## Search over the biaxial strain in the (0001) plane for a specified strain normal to the plane in HfS2 (CdI2 type)

This workflow searches for the biaxial strain in the (0001) plane that brings the strain normal to the plane of HfS2 (CdI2 type) to -1.2 % (tolerance 0.1 %). Each run is a PBE+D3(BJ) calculation in VASP. Only the settings -3, -1.5, +1.5 and +3 % are available for runs in this workflow.

We start at -3 %, which gives 1.0 %. Because a crystal that is stretched in a plane usually gets thinner across it and the current value is too high, the workflow selects -1.5 % as the next setting. It returns 0.5 %. A linear estimate from the last two results puts the target at roughly +3.6 %, so the next run is at +3 %. It gives -1.3 %. That is within the tolerance of the target value, and no further runs are needed.